At what strain along [010] under uniaxial stress does Li2PdO2 (Immm) attain a Poisson's ratio of 0.300, to within 0.001? Calculations with PBEsol in Quantum ESPRESSO are used to answer this. Calculations are available only at the following settings: -2.25, -1.5, -0.75 and 0 %.

A first calculation is made at -1.5 % and returns 0.303. The value is too high. Since one run alone does not indicate the direction, a further calculation is performed at -2.25 %. It yields 0.307. A linear estimate from the two latest runs gives approximately -0.94 %. The nearest available setting is -0.75 %, where the result is 0.300. With this result inside the tolerance, the search is complete after three runs.